We search 10 crystals of space group P-3m1 for an elastic constant C33 of 110.1 GPa, within 10.0 GPa. Candidates are calculated one by one with PET-OMat-S in UPET 0.3.1. The mean nearest-neighbour distance of every candidate is known from earlier calculations. The table lists them.

```json
[
  {"candidate": "Zn2Al3", "mean nearest-neighbour distance (Å)": 2.624},
  {"candidate": "BaCa2S3", "mean nearest-neighbour distance (Å)": 2.947},
  {"candidate": "Al6Co2CuIr3", "mean nearest-neighbour distance (Å)": 2.546},
  {"candidate": "Ni2HgSe3", "mean nearest-neighbour distance (Å)": 2.426},
  {"candidate": "Co3Pd2", "mean nearest-neighbour distance (Å)": 2.523},
  {"candidate": "AlIn2N3", "mean nearest-neighbour distance (Å)": 2.223},
  {"candidate": "AlIn2As3", "mean nearest-neighbour distance (Å)": 2.770},
  {"candidate": "Ti4Ta2CN", "mean nearest-neighbour distance (Å)": 2.321},
  {"candidate": "TiTaN2", "mean nearest-neighbour distance (Å)": 2.183},
  {"candidate": "Au5Pd3Sn8", "mean nearest-neighbour distance (Å)": 2.798}
]
```

Earlier results for crystals of space group P-3m1 link the two properties: a larger mean nearest-neighbour distance usually means a lower elastic constant C33. We use this to choose.

TiTaN2 is tried first. Its elastic constant C33 is 549.0 GPa. The result exceeds the target, so a larger mean nearest-neighbour distance is needed. Au5Pd3Sn8 has 2.798 Å and gives 124.7 GPa. The value is too high. Next comes BaCa2S3, whose mean nearest-neighbour distance is larger, at 2.947 Å. It gives 89.5 GPa. No crystal was found. Judging by the results and the search rule, the wanted mean nearest-neighbour distance lies between 2.798 Å and 2.947 Å. Every untried candidate falls outside this window. The nearest value came from Au5Pd3Sn8, with 124.7 GPa.